The aim here is to find, among 13 crystals of three elements, one with a maximum zone-centre phonon frequency without LO shift of 281.29 cm⁻¹ to within 20.00 cm⁻¹. Each candidate is calculated in turn using PET-OMat-S in UPET.

We already know the mean atomic mass of each candidate, collected in the table below.

| candidate | mean atomic mass (u) |
|---|---|
| TiSiC2 (Pm) | 25 |
| BaV2C2 (P4mm) | 53 |
| NiAg2Ru (P4/mmm) | 94 |
| Ru4SiGe3 (R3) | 81 |
| VZnNi (Imm2) | 58 |
| Si2Ge3Pb (P3m1) | 80 |
| Ti2CuPt (P4/mmm) | 89 |
| MnPd2Sb (Heusler) | 97 |
| MgZnF4 (I4_1/a) | 28 |
| Sc2BiP (P6_3/mmc) | 82 |
| TiAl6W (P4/mmm) | 49 |
| Ta2NbC3 (P-62c) | 82 |
| TaVO4 (Cmc2_1) | 49 |

Earlier work on crystals of three elements suggests a helpful rule for them: where the mean atomic mass is higher, the maximum zone-centre phonon frequency without LO shift is mostly lower. This guides the choice.

We begin with TiSiC2, whose maximum zone-centre phonon frequency without LO shift comes out as 785.27 cm⁻¹. Since the result is above the target, the next candidate should have a higher mean atomic mass. We pick Si2Ge3Pb (80 u), which gives 366.37 cm⁻¹. The last two results, joined by a straight line, suggest a mean atomic mass of about 91 u. The closest remaining match is Ti2CuPt, with 89 u, giving 278.23 cm⁻¹. So this crystal is the one sought, found in three runs.